### A target density among crystals that contain arsenic

We have 10 crystals that contain arsenic. We want one with a density of 4.705 g/cm³, give or take 0.100 g/cm³. Each candidate is calculated in turn with PBEsol in VASP 6.6.1. We already know the mean atomic mass of every candidate. It is listed below:

| candidate | structure | mean atomic mass (u) |
|---|---|---|
| Nb3Si4As2 | C222 | 60 |
| Al3InAs2N2 | P-4m2 | 47 |
| In3AgSbAsSe2 | Pm | 101 |
| CaZn2As2 | P-3m1 | 64 |
| Al2GaCd3As3Se3 | Cm | 77 |
| LaYRh2As2 | Pmm2 | 97 |
| LaGdAs2O8 | I-4m2 | 48 |
| La2AsN | P4/mmm | 92 |
| PdPtSbAs | P3m1 | 125 |
| Al2Ga6AsP7 | P3m1 | 48 |

For crystals that contain arsenic, mean atomic mass and density tend to rise together. A higher mean atomic mass mostly means a higher density. This trend steers the search.

The search begins with Al2GaCd3As3Se3, which gives 5.068 g/cm³. The result is too high. Nb3Si4As2 has a lower mean atomic mass, namely 60 u. It comes out at 6.697 g/cm³. Nb3Si4As2 did not behave as the rule of thumb predicts. Its result is further from the target. The mean atomic mass is only part of the picture. We are above the target. We pick a crystal with a lower mean atomic mass. That is Al3InAs2N2, with 47 u, and it gives 4.724 g/cm³. This is the crystal we wanted. No further candidates are needed.